The task is to identify which of 12 crystals that contain phosphorus has a minimum optical phonon frequency of 24.60 cm⁻¹ within 5.00 cm⁻¹. Candidates are calculated one after another with GFN1-xTB, using tblite 0.8.0. The volume per atom of each candidate, known from earlier calculations, is listed in the following table.

\begin{tabular}{lr}
\hline
candidate & volume per atom (Å³) \\
\hline
B4P3N (R3m) & 10.49 \\
Al2Ga2InP5 (Imm2) & 22.60 \\
GaB3P2N2 (Cm) & 10.72 \\
Al4Ga2As5P (P3m1) & 22.28 \\
In6AsP5 (Pm) & 26.85 \\
Al3Ga2As2P3 (Cm) & 22.04 \\
Ga4AsP3 (P-4m2) & 22.87 \\
Al4As3P (P-43m) & 21.55 \\
B2PN (I-42d) & 8.68 \\
Al5AsP3N (Cm) & 19.42 \\
B4AsP3 (Amm2) & 12.25 \\
GaIn4AsP4 (R3m) & 25.81 \\
\hline
\end{tabular}

The choice of the next candidate was guided by earlier results for crystals that contain phosphorus, according to which the minimum optical phonon frequency mostly falls as the volume per atom rises.

A first calculation is performed for Ga4AsP3 and yields a minimum optical phonon frequency of 65.72 cm⁻¹. This result is too high, so a crystal with a larger volume per atom is taken next: GaIn4AsP4, with a volume per atom of 25.81 Å³. It gives 24.82 cm⁻¹. As this value lies within the tolerance of the target, the search among the crystals was concluded with this candidate.